Among 13 crystals of three elements, the workflow searches for one with a density of 5.86 g/cm³ within 0.20 g/cm³. The density is obtained from MACE-MPA-0+D3(BJ) calculations in MACE, one candidate at a time. Each candidate's mean atomic mass is already known. The table below lists these values.

| candidate | structure | mean atomic mass (u) |
|---|---|---|
| NaCrF4 | Cmmm | 25.16 |
| ScInO3 | R-3c | 41.55 |
| In2Ge4O11 | P-1 | 40.95 |
| NaBiO3 | R3c | 55.99 |
| LiBiO3 | R-3c | 52.78 |
| MgCdO2 | P-4m2 | 42.18 |
| WTeS | Cm | 114.50 |
| In3SbAs2 | Cmc2_1 | 102.68 |
| GaTlS2 | P3m1 | 84.56 |
| ZnHg4Te5 | Imm2 | 150.57 |
| HfGeO4 | I4_1/a | 52.52 |
| Mg3Cd2O5 | Immm | 37.77 |
| GaInSe2 | Cm | 85.62 |

The choice of candidates is guided by earlier results for crystals of three elements: there, a higher mean atomic mass mostly comes with a higher density.

The first calculation is for HfGeO4. Its density comes out as 8.39 g/cm³.

The result is above the target. The search therefore moves to a crystal with a lower mean atomic mass, Mg3Cd2O5 (37.77 u), which gives 5.72 g/cm³.

This crystal is the one that was looked for, so the search ends here.